We now use VASP 6.6.1 and PBEsol to find out at what biaxial strain in the (001) plane the strain normal to the plane of B4PN3 (Cm) comes to -0.34 %, allowing a tolerance of 0.07 %. Runs are possible at -1.5, -0.75, +0.75 and +1.5 %, and at no other settings in between or beyond these.

Our first calculation is at +1.5 %. The result is -0.71 %. So far the value is too low. Since a crystal that is stretched in a plane usually gets thinner across it, the next setting to try is +0.75 %, which gives -0.36 %. This is within the tolerance, so the search ends here.